We look for the biaxial strain in the (0001) plane that gives ZnSnO3 (R-3) a maximum zone-centre phonon frequency without LO shift of 561.0 cm⁻¹, within 2.0 cm⁻¹. Each run is a PET-OMat-S calculation in UPET 0.3.1. You can run the calculation at 0, +1, +2 and +3 %, but at no other setting.

Run 1 is at 0 %. We get 583.3 cm⁻¹. Our first run took an end setting. The value came out too high. So we can only move in one direction. We try +1 % and get 572.9 cm⁻¹. A linear estimate from the last two runs gives about +2.1 %. The nearest setting available is +2 %. There we get 561.6 cm⁻¹. This is within the tolerance, so the search ends.